**Search among crystals of space group P4/mmm for a wanted shear modulus**

The task was to find which of 10 crystals of space group P4/mmm had a shear modulus of 48 GPa, within 3 GPa. The shear modulus was calculated with PET-OMat-S in UPET 0.3.1 for one candidate at a time.

Before the search began, we collected the mean nearest-neighbour distance of each candidate from earlier calculations, as shown in the table.

| candidate | mean nearest-neighbour distance (Å) |
|---|---|
| FeSi2 | 2.3531 |
| Li2InSb | 2.9808 |
| TaNbGa6 | 2.7071 |
| Al4Ni2AgRh | 2.5798 |
| TiNb2N3 | 2.1681 |
| ZnCdO2 | 2.2909 |
| NaLaSbI | 3.2591 |
| GaInCo6N2 | 2.0459 |
| Al3Ni2Rh | 2.5224 |
| Al3NiAg2 | 2.6683 |

Earlier results for crystals of space group P4/mmm showed that those with a larger mean nearest-neighbour distance mostly had a lower shear modulus, and this guided the choice of candidates.

The first candidate was Al3NiAg2, whose shear modulus came out at 25 GPa. The value fell short of the target, so the search turned to a crystal with a smaller mean nearest-neighbour distance, FeSi2 at 2.3531 Å. The result was 112 GPa. A straight line through the last two results put the target at a mean nearest-neighbour distance of about 2.5850 Å. Of the candidates left, Al4Ni2AgRh came nearest, at 2.5798 Å, and it gave 46 GPa. With this result close enough to 48 GPa, the search among the crystals was complete.